The aim was to find the biaxial strain in the (001) plane for which BAsO4 (I-4) has a band gap of 6.375 eV, to a tolerance of 0.005 eV. Calculations were carried out with HSE06@PBE in GPAW. The crystal structures used in these calculations had previously been relaxed with PBEsol. Runs are available at -3, -1.5, 0, +1.5 and +3 % and at no other settings.

An initial calculation at 0 % returned 6.342 eV. The result lies below the target. To establish the trend, a second point was calculated at −3 %, giving 6.377 eV. With this value inside the tolerance, the search was concluded. Interpolating between the runs, exactly 6.375 eV would be reached at about −2.83 %.